Our goal is a crystal with a Young's modulus of 390 GPa, allowing 20 GPa either way. There are 11 crystals of space group P-6m2 to choose from, and each calculation, done with PBE in CP2K, covers one of them.

The table below lists the mean nearest-neighbour distance of each candidate, known from earlier calculations.

\begin{tabular}{lr}
\hline
candidate & mean nearest-neighbour distance (Å) \\
\hline
Tl3BrCl2 & 3.29 \\
Tl3I2Br & 3.49 \\
BaCaO2 & 2.58 \\
Y2Te2O & 2.74 \\
TaNbN2 & 2.23 \\
Y2Te2S & 2.91 \\
SrScGeH & 2.49 \\
W2MoN3 & 2.16 \\
Ti2BrN & 2.33 \\
KSn2AsBr2 & 3.14 \\
PtRu5 & 2.64 \\
\hline
\end{tabular}

For crystals of space group P-6m2, earlier results show the mean nearest-neighbour distance and the Young's modulus mostly moving in opposite directions, so a larger mean nearest-neighbour distance suggests a lower Young's modulus. That guides our choice.

As a first try we take TaNbN2. The calculated Young's modulus is 564 GPa. That's above the target. Next is PtRu5, whose mean nearest-neighbour distance is larger at 2.64 Å, and it gives 399 GPa. The result is close enough, so the search can stop here with this crystal.